Finding the right biaxial strain in the (001) plane for the mean nearest-neighbour distance of Si5Ge (I-4m2)

For Si5Ge (I-4m2), we want a mean nearest-neighbour distance of 2.356 Å (within 0.001 Å) and ask which biaxial strain in the (001) plane gives it. Calculations with PBE in VASP 6.6.1 were used to find out. Only the settings -2.25, -1.5, -0.75 and 0 % were possible for the runs.

We started at 0 % and got 2.379 Å. Since stretching a crystal usually moves its atoms apart and our value was too high, it made sense to try −0.75 % next. That run gave 2.371 Å. The linear estimate from the last two runs is about −2.16 %. We used −2.25 %, the nearest available setting, which gives 2.356 Å. This meets the target of 2.356 Å within the tolerance, which ends the search.